This page records a search among 12 crystals of space group Fm-3m that contain copper for a density of 8.68 g/cm³, with a tolerance of 0.20 g/cm³. Each candidate is calculated in turn with PET-OMat-S in UPET.

The following table lists the candidates together with their mean atomic mass, known beforehand.

```
candidate	mean atomic mass (u)
Cu7Au	80.2
Cu7W	78.6
RbKCu2F6	36.6
CuPt7	178.6
GaCu7	64.3
CoCu3	62.4
Rb2InCuF6	46.3
Sr2CuWS6	61.5
Cu3Si	54.7
Cu6Br3N	63.5
K2CuSbCl6	47.6
NiCu3	62.3
```

In earlier work on crystals of space group Fm-3m that contain copper, the density has generally been higher where the mean atomic mass is higher, so we pick candidates with that in mind. For Cu6Br3N, the first candidate, the calculated density is 6.03 g/cm³. This is below the target, so we move to a crystal with a higher mean atomic mass, namely Cu7Au (80.2 u), which gives 10.51 g/cm³. The last two results, taken on a straight line, reach the target at a mean atomic mass of approximately 73.4 u. The candidate closest to this value is Cu7W (78.6 u), for which the result is 10.33 g/cm³. Too high, then, so we look for a lower mean atomic mass and pick GaCu7 (64.3 u). The result is 8.77 g/cm³. This is the crystal we were looking for, so the search ends here.